The aim is to find the biaxial strain in the plane normal to [001] at which the volume per atom of CrAuO2 (R-3m) equals 11.19 Å³ to within 0.06 Å³. Calculations were performed with PBEsol in the unnamed plane-wave code. The computed settings are restricted to -4.69, 0, +1.33, +1.63 and +4.07 %.

At 0 %, the first calculation yields 11.75 Å³. The value obtained so far is too high, and stretching a crystal usually gives it more volume. The search therefore moved to -4.69 %, where the result is 11.16 Å³.

This meets the target within the tolerance, so the search terminates. Interpolation between the runs places exactly 11.19 Å³ at about -4.452 %.